The question was which of 13 crystals with the rock-salt structure had a minimum direct gap of 5.21 eV, within 0.30 eV. We calculated the minimum direct gap one candidate at a time, with HSEsol in VASP 6.6.1. We did not relax the structures here. That had been done earlier with PBEsol. The table below lists the known mean atomic mass of each candidate.

| candidate | mean atomic mass (u) |
|---|---|
| AlN | 20 |
| KCl | 37 |
| BeO | 13 |
| NaCl | 29 |
| PbS | 120 |
| LiCl | 21 |
| PbSe | 143 |
| NaBr | 51 |
| MgS | 28 |
| CaTe | 84 |
| MgSe | 52 |
| NaF | 21 |
| SrTe | 108 |

Earlier results for crystals with the rock-salt structure showed a pattern. Those with a higher mean atomic mass mostly had a smaller minimum direct gap. This guided the choice. The first candidate was CaTe. Its minimum direct gap came out as 3.43 eV. The value fell short, so we moved to a lower mean atomic mass. MgSe, at 52 u, gave 3.54 eV. Below the target. A crystal with a lower mean atomic mass was needed. We took NaCl (29 u), which gave 6.40 eV. The linear estimate gave a mean atomic mass of about 39 u. KCl, at 37 u, was the nearest candidate left. Its result was 6.48 eV. The result for KCl moved away from the target. This went against the rule of thumb. So mean atomic mass was not all that counted. The search went on. Since the result exceeds the target, NaBr follows, with a higher mean atomic mass of 51 u, and yields 5.30 eV. This crystal met the target of 5.21 eV. The search ended.